At which strain along [001] under uniaxial stress does LaCo2B2 (I4/mmm) reach a volume per atom of 13.336 Å³, to within 0.020 Å³? This is settled by PET-MAD-S 1.6 calculations run in UPET 0.3.1. We can run at -1.5, 0, +1.5 and +3 %, with nothing in between.

Run 1, at 0 %, comes out at 13.108 Å³. With the value too low and the fact that stretching a crystal usually gives it more volume, +3 % is the next setting to run. It yields 13.342 Å³. The result at +3 %, 13.342 Å³, lies within the tolerance, so the search stops here after two runs.